Calculations with PBE in VASP are used to determine the biaxial strain in the (010) plane at which the mean nearest-neighbour distance of Al8Cu3Ir (C222) equals 2.530 Å, within 0.003 Å. Only a limited set of settings is available for the calculations, namely -3, -1.5, 0, +1.5 and +3 %.

A starting value of 2.512 Å is obtained at -3 %.

It is known that stretching a crystal usually moves its atoms apart. With the current value too low, the setting is therefore moved to 0 %, and 2.549 Å is obtained.

If the last two points are joined by a straight line, the target is met at roughly -1.5 %. At -1.5 %, the nearest setting that can be used, the result is 2.531 Å.

The result agrees with the target within the tolerance, so the search is stopped after three runs.